# Strain along [110] under uniaxial stress and the density of TiCu (P4/nmm)

For TiCu (P4/nmm), the question was at which strain along [110] under uniaxial stress its density would equal 6.555 g/cm³, within 0.004 g/cm³. It was answered with r2SCAN calculations run in VASP. The calculations could be set up only at the following settings: -1.5, -0.75, 0, +0.75 and +1.5 %.

The first run, at 0 %, gave 6.538 g/cm³. The value so far was too low. Since stretching a crystal usually lowers its density, the next run used -0.75 %, which gave 6.558 g/cm³. Since this lay within the tolerance, the search was complete.